We search 8 crystals that contain indium for an estimated Vickers hardness of 5.02 GPa, within 0.05 GPa. Each candidate is calculated in turn with PET-OMat-S+D3(BJ) in UPET 0.3.1.

The volume per atom of each candidate is known from earlier calculations. The values are listed below.

\begin{tabular}{lrr}
\hline
candidate & structure & volume per atom (Å³) \\
\hline
Ga2InAs3 & P6\_3mc & 24.837 \\
GaInAs2 & P3m1 & 25.777 \\
InSb & wurtzite & 35.130 \\
Ga3InSb4 & P-43m & 30.294 \\
In4SbAsP2 & Amm2 & 28.580 \\
In5AsP4 & Imm2 & 26.136 \\
Ga2InAs3 & P3m1 & 24.822 \\
AlGa9In2N12 & P31m & 12.070 \\
\hline
\end{tabular}

In earlier results for crystals that contain indium, the volume per atom and the estimated Vickers hardness mostly move in opposite directions. A larger volume per atom thus points to a lower estimated Vickers hardness. This guides the choice.

For In4SbAsP2, the first candidate, the estimated Vickers hardness is 3.81 GPa. This is too low. So a crystal with a smaller volume per atom is next: In5AsP4, with a volume per atom of 26.136 Å³. It gives 4.45 GPa. A linear estimate from the last two results points to a volume per atom near 23.959 Å³. The closest remaining candidate is Ga2InAs3 (P3m1) (24.822 Å³). Its result is 4.65 GPa. Since the result is too low, AlGa9In2N12 comes next. Its volume per atom of 12.070 Å³ is smaller. The calculation gives 14.74 GPa. The search aimed at 5.02 GPa. From the results and the guiding rule, the volume per atom of the wanted crystal should fall between 12.070 Å³ and 24.822 Å³. No untried candidate lies there. The value for Ga2InAs3 (P3m1), 4.65 GPa, came closest. The search therefore ended without a result.